The question here is which of 13 films with (100) faces has an ionisation energy of 6.274 eV, within 0.060 eV. The ionisation energy is calculated with r2SCAN in GPAW 26.7.0, one candidate at a time. All crystal structures were first relaxed with PBEsol, and the calculations were then done on those structures. We already have the band gap of every candidate from earlier calculations. These values are:

```
candidate        crystal structure              film  band gap (eV)
Ga2InP3(100)                  Imm2             7.9 Å          1.546
Ga2AsCl(100)                Pmn2_1             4.0 Å          1.487
AlGa2As2P(100)               I-4m2             4.0 Å          2.011
BaLiGaP2(100)                I-4m2             7.9 Å          0.150
GaIn2As3(100)                I-4m2             6.3 Å          0.483
LiGaS2(100)                 Pna2_1            16.4 Å          2.929
SiGe3Sn2(100)                 Imm2   6.3 Å, H-capped          0.975
Si5C(100)                    I-4m2   3.6 Å, H-capped          1.147
Ga2AsP(100)                 Pmn2_1             5.9 Å          0.537
NbCrO4(100)                  I-4m2             7.7 Å          1.123
SiGe3(100)                   P-4m2  13.9 Å, H-capped          1.072
SnPb2TeSe2(100)               Immm             8.7 Å          0.455
Al2In3As5(100)                Imm2             4.2 Å          1.925
```

For films with (100) faces, earlier results suggest that a larger band gap usually comes with a higher ionisation energy, and the search follows this.

For the first candidate, AlGa2As2P(100), the ionisation energy comes out as 5.689 eV. Too low. Moving to a larger band gap, the search takes LiGaS2(100), at 2.929 eV, which returns 6.309 eV. The target of 6.274 eV is met by LiGaS2(100), at 6.309 eV, after two runs.